This search goes through 11 crystals that contain silicon, one at a time, until one shows a minimum direct gap of 1.307 eV within 0.200 eV. Method: PW91 in GPAW. Before these runs, all structures were relaxed using r2SCAN. Each candidate is listed with its mean atomic mass, which is already known.

| candidate | mean atomic mass (u) |
|---|---|
| Si5Ge6Sn (Pm) | 57.91 |
| Si14GeSn (P-4m2) | 36.53 |
| InAgSi2O6 (I-42m) | 37.49 |
| SiO2 (P3_221) | 20.03 |
| Si14GeC (P-4m2) | 29.86 |
| SiC (wurtzite) | 20.05 |
| Mg3Si2GeN6 (P31m) | 23.81 |
| Si5GeN8 (Pm) | 23.22 |
| ZrSiC2 (P3m1) | 35.83 |
| SiO2 (P6_222) | 20.03 |
| SiO2 (P4_12_12) | 20.03 |

The choice follows earlier results for crystals that contain silicon: those with a higher mean atomic mass mostly have a smaller minimum direct gap.

First candidate: SiO2 (P6_222), with a minimum direct gap of 5.981 eV.

Since the value is too high, InAgSi2O6 is tried next for its higher mean atomic mass of 37.49 u. It gives 1.309 eV.

The search ends here, with this crystal as the answer.